Screening crystals of space group Amm2 for a given onset of strong absorption

The question is which of 8 crystals of space group Amm2 reaches an onset of strong absorption of 3.68 eV, with a tolerance of 0.08 eV. HSE06 calculations in VASP test one candidate at a time.

Earlier calculations give the band gap of each candidate, as listed below.

```
candidate     band gap (eV)
TaTlF8                3.255
Mg4GaInAg2S8          3.101
Ba3CdO4               1.564
Ba3SnO4               2.483
Ba3PbO4               2.726
NbTlF8                3.338
VTlF8                 3.186
TlSbF8                2.852
```

Among crystals of space group Amm2, a larger band gap mostly goes with a higher onset of strong absorption, according to earlier results. The choice of candidate follows this.

The first calculation, for Ba3SnO4, gives 3.56 eV. That lies below the target. Choosing a larger band gap leads to Ba3PbO4, at 2.726 eV, which gives 3.72 eV. That meets the target: Ba3PbO4, with 3.72 eV, found in two runs.